# Finding the share of Sc replaced by In that gives Sc5AlN6 (P2/m) the right density

The question is which share of Sc replaced by In gives Sc5AlN6 (P2/m) a density of 5.9 g/cm³, within a tolerance of 0.2 g/cm³. Each step is a calculation with r2SCAN, carried out in VASP. Runs are available at 0, 40, 60, 80 and 100 % and at no other settings.

To begin with, a run at 60 % gives 6.5 g/cm³.
That is too high, but a single run does not reveal which way to go, so a second run follows at 40 %. It gives 5.8 g/cm³.
The result sits close enough to the target to count as a hit, and the search finishes after two runs.